**Biaxial strain in the (10-10) plane needed for a chosen volume per atom in MgZnO2 (R3m)**

This search finds the biaxial strain in the (10-10) plane for which the volume per atom of MgZnO2 (R3m) equals 11.73 Å³ within 0.01 Å³. Calculations: rigid-ion Morse, LAMMPS 22 Jul 2025. The search is limited to -2.25, -1.5, -0.75 and 0 %. Runs at other settings are not possible.

The first run, at -2.25 %, gives 11.66 Å³. The value so far is too low. Since stretching a crystal usually gives it more volume, the next setting is -1.5 %. It gives 11.73 Å³. The value is close enough. The search ends after two runs.